The goal is a longitudinal speed of sound of 3.4 km/s, to within 0.1 km/s, among 10 crystals of space group R-3m. Candidates are calculated one after another with PBEsol in the unnamed plane-wave code. Earlier calculations give the following mean nearest-neighbour distances for the candidates.

```
candidate   mean nearest-neighbour distance (Å)
TaSiC2                                     2.09
SnPb6Se7                                   3.03
KAsO2                                      2.33
MgSn2As2                                   2.77
Ta2Al3Co                                   2.58
MgSn2Sb2                                   2.96
MgSn2P2                                    2.68
Mg8Te3Se4S                                 2.77
GaIn3Cd2O8                                 2.10
Al4GaN5                                    2.03
```

The mean nearest-neighbour distance serves as a guide here, since earlier results for crystals of space group R-3m show that a larger mean nearest-neighbour distance mostly comes with a lower longitudinal speed of sound.

First run: MgSn2As2, giving 4.0 km/s. Above the target. Next is MgSn2Sb2, whose mean nearest-neighbour distance is larger at 2.96 Å, with a result of 3.6 km/s. Too high, so next comes a crystal with a larger mean nearest-neighbour distance: SnPb6Se7, at 3.03 Å. It gives 3.4 km/s. This is the crystal that was looked for. Total: three runs.